## Finding the biaxial strain in the (0001) plane that gives GaAs (wurtzite) a set mean nearest-neighbour distance

The biaxial strain in the (0001) plane is sought at which the mean nearest-neighbour distance of GaAs (wurtzite) comes to 2.465 Å (tolerance 0.001 Å). Method: PET-OMAD-S in UPET. Runs are possible only at -1.5, -0.75, 0, +0.75 and +1.5 %.

The first run, at 0 %, gives 2.450 Å. The current value is too low. As stretching a crystal usually moves its atoms apart, +0.75 % is the setting to try next. It gives 2.462 Å.

The trend is right but too small, so +1.5 % follows and gives 2.465 Å. This lies within the tolerance. Done after three runs.